Searching among films that contain antimony for a crystal with a chosen electron affinity

Among 13 films that contain antimony, one with an electron affinity of 3.78 eV within 0.05 eV is sought. The calculations use PBE in GPAW 26.7.0, one candidate at a time. As input, the calculations used structures previously relaxed with PBEsol.

Each candidate's band gap, taken from earlier calculations, appears in the following table.

```
candidate,crystal structure,film,band gap (eV)
In3Sb2P(010),Imm2,6.7 Å,0.31
Ga2In2Sb3P(11-20),–,"9 Å, P at the surface",1.10
OsSbSe(100),P2_1/c,11.7 Å,0.16
InAlSb2(11-20),R3m,11.2 Å,0.60
Mg5Si5Sb2As8(11-20),–,"10 Å, Sb at the surface",0.32
Ga5In3Sb2N10(11-20),–,"8 Å, Sb at the surface",1.40
AlIn4Sb5(100),Imm2,4.6 Å,1.22
Ga2SbAs(10-10),–,"8 Å, As at the surface",0.73
Sb2O3(001),Pccn,8.1 Å,2.06
In4SbAsP2(010),Cm,10.7 Å,0.86
GaInSbP(11-20),P3m1,6.3 Å,0.28
Al2Ga4Sb3As3(010),Cm,12.5 Å,0.66
CaSb2O6(11-20),P-31m,7.9 Å,1.64
```

Guiding the choice is a rule from earlier results for films that contain antimony: as band gap rises, electron affinity mostly falls. Starting with Ga2SbAs(10-10), the calculation gives 4.35 eV. Since the result is too high, AlIn4Sb5(100) is chosen next for its larger band gap of 1.22 eV, and it gives 3.46 eV. Joining the last two results by a straight line gives a band gap of about 1.04 eV. Ga2In2Sb3P(11-20), with 1.10 eV, is nearest among those left and yields 3.87 eV. After three runs, the search has not found the wanted crystal. The results so far, together with the rule that guided the search, place its band gap between 1.10 eV and 1.22 eV, yet none of the untried candidates falls in that range. The closest result came from Ga2In2Sb3P(11-20), with 3.87 eV.